Which of 16 crystals that contain magnesium has a maximum zone-centre phonon frequency without LO shift of 561 cm⁻¹, within 20 cm⁻¹? We calculate the maximum zone-centre phonon frequency without LO shift with rev-vdW-DF2 in VASP 6.6.1, one candidate at a time.

Here is the mean nearest-neighbour distance of each candidate, as found in earlier calculations.

```
candidate            mean nearest-neighbour distance (Å)
MgCl2 (CdI2 type)                                   2.51
Mg2Al2Te2S3 (P-3m1)                                 2.44
MgAg (CsCl type)                                    2.86
MgSnO2 (P4mm)                                       2.06
MgAl2Se4 (R-3m)                                     2.41
MgSnS2 (P4mm)                                       2.55
NaMg2As2 (R-3m)                                     2.70
MgSnN2 (P3m1)                                       2.06
MgGeO2 (P4mm)                                       2.00
MgTiSe3 (P4mm)                                      2.46
MgPbO2 (P4mm)                                       2.10
MgHgS2 (R3m)                                        2.51
Mg2In2Te2S3 (P-3m1)                                 2.58
MgZnCl4 (P-4m2)                                     2.32
MgI2 (CdI2 type)                                    2.93
MgGa2H8 (P-3m1)                                     1.62
```

Earlier results for crystals that contain magnesium show that those with a larger mean nearest-neighbour distance mostly have a lower maximum zone-centre phonon frequency without LO shift. We use this to guide the choice.

First candidate: Mg2In2Te2S3. Its maximum zone-centre phonon frequency without LO shift is 370 cm⁻¹. This is too low, so we go to a crystal with a smaller mean nearest-neighbour distance. That is MgAl2Se4, with 2.41 Å. Its result is 461 cm⁻¹. Using a straight line through the last two results, we aim for a mean nearest-neighbour distance near 2.22 Å. The best match left is MgZnCl4, at 2.32 Å. It gives 405 cm⁻¹. For MgZnCl4, the value went the wrong way. The rule of thumb did not hold here. The mean nearest-neighbour distance is only part of the story, so we continue. We are below the target. So we look for a smaller mean nearest-neighbour distance. MgPbO2, at 2.10 Å, gives 554 cm⁻¹. It meets the target within the tolerance. We have found our crystal.